Status of the search among crystals that contain magnesium for a wanted formation energy

The question is which of 13 crystals that contain magnesium has a formation energy of -1.73 eV/atom, within 0.06 eV/atom. I answer it by calculating the candidates one after another with r2SCAN+D3(BJ) in VASP 6.6.1. For each candidate, the mean nearest-neighbour distance from earlier calculations is listed below.

```
candidate,structure,mean nearest-neighbour distance (Å)
Mg3AsP,Pmm2,2.59
MgSe2,Pa-3,2.48
MgSnN2,P3m1,2.04
Mg2SO4,P2/c,1.64
MgCdSnO3,P4mm,2.12
Mg2In2Te2S3,P-3m1,2.56
Mg2SbSe2,P6_3/mmc,2.64
MgHg2SnO5,P3m1,2.17
MgSiP2,I-42d,2.31
Mg2CdBi2,P-3m1,2.97
MgS,rock salt,2.58
La3Mg,Cu3Au type,3.60
MgZnTe2,P3m1,2.67
```

Earlier results for crystals that contain magnesium indicate that the formation energy tends to be higher when the mean nearest-neighbour distance is larger, so I chose candidates with this in mind.

First I calculated MgCdSnO3, and the formation energy is -1.55 eV/atom. The value is above the target. I therefore chose MgSnN2, with its smaller mean nearest-neighbour distance of 2.04 Å, and got -0.49 eV/atom. The result for MgSnN2 moved away from the target, against the rule of thumb, so the mean nearest-neighbour distance is not all that counts. I continue the search. Since the result is too high, I moved to Mg2SO4, whose mean nearest-neighbour distance is smaller at 1.64 Å. The result is -1.70 eV/atom. This is the crystal I was looking for, so the search ends after three runs.